Which share of Zr replaced by Hf gives Zr6CuBi2 (P-62m) a distance to the site's neighbours of 3.2168 Å, within 0.0005 Å? Runs with PBE in Quantum ESPRESSO 7.5 settle the question. Calculations are available only at the following settings: 0, 5.56, 8.33 and 16.67 %.

A first run is made at 0 %. It gives 3.2273 Å.

Because the first setting lay at the limit of the range and the value came out too high, only one side is left to search. The run at 5.56 % gives 3.2196 Å.

A straight line through the last two runs reaches the target at about 7.6 %. The nearest available setting, 8.33 %, gives 3.2187 Å.

The last two runs, joined by a straight line, meet the target at about 14.2 %. The run at 16.67 %, the nearest available, gives 3.2171 Å.

This is within the tolerance, which ends the search after four runs.